## The maximum zone-centre phonon frequency without LO shift across crystals of four elements and the choice of a candidate

The aim of this numerical experiment is to find, among 12 crystals of four elements, one whose maximum zone-centre phonon frequency without LO shift is 772.9 cm⁻¹ within 20.0 cm⁻¹. The maximum zone-centre phonon frequency without LO shift is calculated with SevenNet-0 in SevenNet 0.13.0, one candidate at a time. For every candidate the mean atomic mass is known in advance, and it is given in the table below.

```
candidate   structure  mean atomic mass (u)
Lu2GaPt8Sb        R3m                 175.2
Sr2LiRuO6        I4/m                  37.9
Sn4PbTe4S         R3m                 122.5
Li2TaSbO6          R3                  41.3
HfNbIn2Si2      P-3m1                  92.9
LaScGa2O6      P4/mmm                  41.9
LuYMgO4          I4mm                  50.3
ScTaGa2As2       F222                  85.9
NiPdSiGe         P4mm                  66.5
TiSi2SnO8          P3                  29.2
Al4NiAgRu2       R-3m                  59.6
NiPtAsI          P3m1                 113.9
```

Among crystals of four elements, a higher mean atomic mass has in earlier results mostly gone together with a lower maximum zone-centre phonon frequency without LO shift. The search uses this to decide which candidate to try.

We begin with NiPdSiGe, and the calculation gives 277.7 cm⁻¹. This is too low, so the next candidate should have a lower mean atomic mass. We choose TiSi2SnO8, whose mean atomic mass is 29.2 u, and obtain 1143.2 cm⁻¹. The straight line through the last two results hits the target near 45.2 u in mean atomic mass. Of the crystals left, LaScGa2O6 is nearest, with 41.9 u. It comes out at 780.9 cm⁻¹. This lies within the tolerance around the target of 772.9 cm⁻¹, so this crystal is the one sought, found after three runs.